AlTlF4 (P4/mmm): volume per atom controlled by strain along [001] under uniaxial stress

This entry determines the strain along [001] under uniaxial stress at which the volume per atom of AlTlF4 (P4/mmm) reaches 13.46 Å³, within 0.02 Å³, using LDA calculations in Quantum ESPRESSO 7.5. Calculations are available only at the following settings: -1.5, 0, +1.5 and +3 %.

The search begins at 0 %, with a result of 13.32 Å³. So far the result is too low, and stretching a crystal usually gives it more volume. The search therefore moves to +1.5 %, which gives 13.46 Å³. With that, the result lies within the tolerance, and the search stops after two runs.